We want to find the strain along [001] under uniaxial stress at which ZrH2 (I4/mmm) has a product of resistivity and mean free path of 19.620 ×10⁻¹⁶ Ω m², give or take 0.030 ×10⁻¹⁶ Ω m². The runs use PBEsol in the unnamed plane-wave code. Calculations are possible at -3.6, -2.4, -1.2 and 0 %, and at no other settings.

We start at -2.4 % and get 19.931 ×10⁻¹⁶ Ω m². That is too high, and one run does not tell us which way to go, so we try -3.6 % next. It gives 20.166 ×10⁻¹⁶ Ω m². A linear estimate from the last two runs suggests -0.8 %. The nearest setting on offer is -1.2 %, and it gives 19.699 ×10⁻¹⁶ Ω m². That moved in the right direction, though not far enough. The next run is at 0 %, further on, and gives 19.558 ×10⁻¹⁶ Ω m². The closest result is 19.558 ×10⁻¹⁶ Ω m², from 0 %, but it is still outside the tolerance. The target 19.620 ×10⁻¹⁶ Ω m² lies between the results for the neighbouring settings -1.2 % and 0 %, and a linear estimate places it at about -0.5 %.